Screening crystals of three elements by density

This section looks for a density of 4.9 g/cm³ among 10 crystals of three elements, with a tolerance of 0.3 g/cm³. Calculations use CHGNet 0.3.0 in the chgnet package and are done one by one. Known values of the mean atomic mass for all candidates:

\begin{tabular}{lrr}
\hline
candidate & structure & mean atomic mass (u) \\
\hline
ZrHfMo4 & F-43m & 108.92 \\
CaAgAs & P6\_3/mmc & 74.29 \\
TaCo6W & P4/mmm & 89.80 \\
ScCoSi & Pnma & 43.99 \\
Al3AsP2 & Imm2 & 36.30 \\
CsMnI3 & P6\_3/mmc & 113.71 \\
Al2GaN3 & Cmc2\_1 & 27.62 \\
Ti5Al2C3 & R-3m & 32.93 \\
Zn2P2O7 & C2/m & 27.70 \\
Li2MnF5 & C2/c & 20.48 \\
\hline
\end{tabular}

Among crystals of three elements, earlier results link a higher mean atomic mass to a higher density in most cases. We use this to choose. ZrHfMo4 is calculated first. The density is 9.9 g/cm³. The value is above the target, so we pick a lower mean atomic mass. ScCoSi has 43.99 u and gives 5.0 g/cm³. This meets the target of 4.9 g/cm³. The search ends here.